**Crystals of space group P-3m1 screened for a wanted minimum direct gap**

The aim was to find, among 9 crystals of space group P-3m1, a crystal with a minimum direct gap of 1.312 eV within 0.080 eV. Calculations used LDA in GPAW, one candidate after another. The structures used here had been relaxed with PBE.

Below, the candidates are listed with their known mean atomic mass.

| candidate | mean atomic mass (u) |
|---|---|
| Ca2MgF6 | 24.27 |
| HfSiO4 | 45.10 |
| ZrSiO4 | 30.55 |
| Ce2ZrO6 | 51.94 |
| LaAl2BiO6 | 49.78 |
| LaSc2BiO6 | 53.38 |
| TiSiO4 | 23.32 |
| Ba2SrHf3O9 | 69.45 |
| RbAg3O2 | 73.51 |

Among crystals of space group P-3m1, a higher mean atomic mass mostly goes with a smaller minimum direct gap, according to earlier results. This trend guided the search.

Ba2SrHf3O9 was calculated first. It gives 3.678 eV.

The result exceeds the target. RbAg3O2, with its higher mean atomic mass of 73.51 u, gives 1.326 eV.

The result is within the tolerance, so the search ends with this crystal after two runs.